## Finding the strain along [001] under uniaxial stress for a set transverse strain in Sr2NiWO6 (I4/m)

Here, r2SCAN calculations in VASP 6.6.1 locate the strain along [001] under uniaxial stress that gives Sr2NiWO6 (I4/m) a transverse strain of -0.32 % to within 0.07 %. Runs are possible at -2, -1, +1 and +2 % only.

The initial setting is -2 %, and the result is 0.66 %. So far the result is too high, and a crystal that is stretched in one direction usually shrinks across it. The next run therefore uses -1 % and yields 0.31 %. By a linear estimate from the last two runs, the target lies at about +0.8 %. At the nearest setting, +1 %, the result is -0.35 %. The value falls within the tolerance of the target, which ends the search.

The table below lists every run described above, in the order of execution.

| strain (%) | transverse strain (%) |
|---|---|
| -2 | 0.66 |
| -1 | 0.31 |
| 1 | -0.35 |